**Crystals that contain zirconium: search for a crystal with the required mean nearest-neighbour distance**

This record covers a search among 12 crystals that contain zirconium for a mean nearest-neighbour distance of 2.0501 Å within 0.0200 Å. The mean nearest-neighbour distance of each candidate was calculated individually, using PBEsol in VASP 6.6.1.

For all candidates, the mean atomic mass was available beforehand, as listed below.

```
candidate    structure  mean atomic mass (u)
ZrHf3S8          I-42m                    74
ZrTiGe            Cmcm                    71
Zr2HfN4          I-42d                    60
Zr2SiSnO8          P-1                    38
ZrHf3S8          P-42m                    74
ZrTiPd2Si4          Pm                    58
SrZrHfPbO6       F-43m                    66
Zr5HfN6           C2/m                    60
ZrHf2NbO8         C2/m                    56
ZrSnPb2O6         I4mm                    72
Zr2HfAl3Ni3       Amm2                    69
ZrCoNi5Si6        Cmm2                    47
```

Previous results for crystals that contain zirconium had shown that a higher mean atomic mass was mostly accompanied by a larger mean nearest-neighbour distance, and the next pick was based on this. A first calculation for ZrHf3S8 (I-42m) returned 2.4903 Å. With the result too high, the search moved to a lower mean atomic mass: ZrHf2NbO8 (56 u), which gave 2.0483 Å. The result met the target of 2.0501 Å within the tolerance, so this was the crystal being sought.